I search 11 crystals that contain oxygen for a minimum direct gap of 1.9 eV, allowing 0.2 eV. One candidate at a time, I compute the minimum direct gap with PBE+D3(BJ) in GPAW. I did not relax the structures again, as this had been done beforehand with r2SCAN. For every candidate the mean atomic mass is known beforehand:

| candidate | structure | mean atomic mass (u) |
|---|---|---|
| Bi2O3 | P-3m1 | 93.2 |
| SnO2 | P3_221 | 50.2 |
| MgSiO3 | R3c | 20.1 |
| Si2GeO6 | C222 | 25.0 |
| GeSe2O6 | P2_1/c | 36.3 |
| GeTe2O6 | P2_1/c | 47.1 |
| Bi2O3 | P2_1/c | 93.2 |
| ZnSiO3 | Cm | 28.3 |
| ZnO | P4_2/mnm | 40.7 |
| CdSnO3 | Pnma | 55.8 |
| SiO2 | P6_222 | 20.0 |

Earlier results for crystals that contain oxygen show that those with a higher mean atomic mass mostly have a smaller minimum direct gap. I use this to choose the next candidate. The first candidate is MgSiO3. Its minimum direct gap is 5.7 eV. The result is above the target. Next I try CdSnO3, whose mean atomic mass is higher (55.8 u), and obtain 1.0 eV. I draw a straight line through the last two results. It meets the target at a mean atomic mass near 49.0 u, so I take SnO2, with 50.2 u, and get 1.9 eV. The result is within the tolerance, so this is the crystal I wanted.